Using PBE in ABINIT, we searched for the pressure giving a lattice parameter a of 4.5240 Å for InAgPCl (P-6m2), to within 0.0100 Å. The search was limited to the settings for which runs were possible, namely 0, 2, 4 and 6 GPa.

The search began at 0 GPa, with a result of 4.6694 Å. Because pressure usually shortens the lattice parameters, and the value so far was too high, we moved to 2 GPa. It gave 4.5919 Å. A straight line through the last two runs reached the target at about 3.8 GPa. The nearest available setting was 4 GPa, which gave 4.5290 Å. That result lay close enough to the target of 4.5240 Å, so no further runs were made.